**Screening crystals that contain magnesium by band gap: a guide for beginners**

Our question is which of 11 crystals that contain magnesium has a band gap of 1.712 eV, allowing a tolerance of 0.100 eV. We calculate the band gap with r2SCAN in VASP, one candidate after another. It is important to know that the atomic positions and cell shapes came from an earlier relaxation with PBE.

The following table lists the candidates together with their mean atomic mass, which is already known.

```
candidate           mean atomic mass (u)
MgCdSeS (P3m1)                      61.9
Mg2HfSnO6 (I4/m)                    44.2
MgAu2SiO4 (P-3m1)                   63.8
Mg3PbTe2Se2 (R3m)                   86.7
Mg3Sn3Se2S4 (P2/c)                  59.6
Mg3BeO4 (Cm)                        18.2
MgAl2SnO6 (R32)                     29.3
Mg2AsBr (R3m)                       50.9
MgCd (Pmma)                         68.4
MgZn4O5 (R-3m)                      36.6
Mg2Zn3O5 (R3m)                      32.5
```

Earlier results for crystals that contain magnesium show that those with a higher mean atomic mass mostly have a smaller band gap, and we can use this to guide our choice.

1. The first candidate is Mg3BeO4, and the calculation gives a band gap of 4.418 eV.
2. This is too high, so we next try a crystal with a higher mean atomic mass: Mg3Sn3Se2S4, whose mean atomic mass is 59.6 u. It gives 0.935 eV.
3. A linear estimate from the last two results gives a mean atomic mass of about 50.4 u. The closest remaining candidate is Mg2AsBr, at 50.9 u. The result is 0.532 eV.
4. Contrary to the rule, Mg2AsBr takes us further from the target. Clearly the mean atomic mass alone does not decide the outcome, so we carry on. Since the result is too low, the next candidate should have a lower mean atomic mass. Mg2Zn3O5, at 32.5 u, gives 1.779 eV.

This crystal therefore meets the target of 1.712 eV within the tolerance, and the search stops after four runs.